Using LDA (VWN) in FLEUR, we calculate the density of states near the Fermi level of 14 crystals of space group Pmmm one by one until one reaches 0.88 states/eV per atom within 0.03 states/eV per atom. Before these calculations, we relax the crystal structures with r2SCAN. For every candidate, we know the mean atomic mass in advance, as the table shows.

```
candidate    mean atomic mass (u)
TaNbW2                      160.4
Ta3AgPtW3                   174.7
HfTi3Si2Ge2                  65.4
AlCuAgPt                     98.4
ZrNb3C4                      52.2
ZrHf3C4                      84.3
AlNiAgPt                     97.2
HfTi3N4                      47.3
ZrTi3N4                      36.4
Nb3AgPtW3                   141.6
AlAgPtRh                    108.2
Ti3TaSi2Ge2                  65.7
ZrHf3AsC3                    92.2
TaVW2                       149.9
```

Earlier work on crystals of space group Pmmm shows the density of states near the Fermi level mostly rising together with the mean atomic mass, so candidates with a higher mean atomic mass are expected to have a higher density of states near the Fermi level.

The search starts with TaNbW2 and yields 0.72 states/eV per atom. Too low. The next candidate, Ta3AgPtW3, has a higher mean atomic mass (174.7 u) and yields 0.86 states/eV per atom. The search therefore ends with this crystal after two runs.